# Matching a required surface energy within films that contain lanthanum

Among 10 films that contain lanthanum, which one has a surface energy of 1.414 J/m² to within 0.030 J/m²? I find out by calculating candidates one by one with PET-OMat-S+D3(BJ), in UPET. From earlier calculations, the candidates have the mean nearest-neighbour distances shown here.

```
candidate         crystal structure    film  mean nearest-neighbour distance (Å)
LaCl3(0001)                  P6_3/m   4.4 Å                                2.797
LaZnSbO(100)                 P4/nmm   4.2 Å                                2.443
LaAsTe(010)                    Pnma   8.3 Å                                2.814
LaAlO3(100)                  I4/mcm  10.8 Å                                1.976
La2ZnP2Te(11-20)              P-6m2   9.2 Å                                2.564
Na2LaLuS4(010)                 C2/m  10.1 Å                                2.693
LaScO3(001)                    Pnma   5.6 Å                                2.101
LaLuO3(11-20)                  P3m1   7.5 Å                                2.176
NaLaTe2(10-10)                 R-3m   6.6 Å                                3.058
LaGdO3(11-20)                  P3m1   5.7 Å                                2.218
```

For films that contain lanthanum, earlier results show that a lower surface energy mostly comes with a larger mean nearest-neighbour distance. This guides my choice among the candidates.

A first calculation, for LaCl3(0001), gives a surface energy of 0.259 J/m². To bring the value up I take LaAlO3(100), whose mean nearest-neighbour distance of 1.976 Å is smaller. It yields 1.646 J/m². Drawing a straight line through the two latest results, I expect the target at a mean nearest-neighbour distance of roughly 2.113 Å. Among those left, LaScO3(001), at 2.101 Å, is nearest, and I obtain 1.409 J/m². With this result the crystal matches the target, and I stop.